The electronic permittivity of Al2SeS (P-6m2) as a function of biaxial strain in the (0001) plane: locating the target

For Al2SeS (P-6m2), we are looking for the biaxial strain in the (0001) plane that gives an electronic permittivity of 6.492 within 0.010. Each run is a PBE+D3(BJ) calculation in VASP. Runs are only possible at -2.25, -1.5, -0.75 and 0 %.

Starting from 0 %, we get 6.365. A value that is too low from the very end of the range narrows things down to one side. Our next run therefore used −1.5 %, and it returned 6.496. This is close enough to the target of 6.492, and we stop after two runs. For exactly 6.492, interpolation between the runs gives a setting of about −1.454 %.